Question: at which share of As replaced by P does the mean nearest-neighbour distance of Al5GaAs6 (C2/m) reach 2.6023 Å, within 0.0060 Å? Calculations with PBE in the unnamed code are used to answer it. Runs are available only at 0, 16.7, 66.7, 83.3 and 100 %.

Starting at 66.7 % yields 2.5290 Å. Too low. With only one point the direction is unclear, so 83.3 % was tried next, giving 2.5279 Å. Going the other way, a run at 16.7 % gives 2.5989 Å. This lies within tolerance of the target of 2.6023 Å, and the search ends after three runs.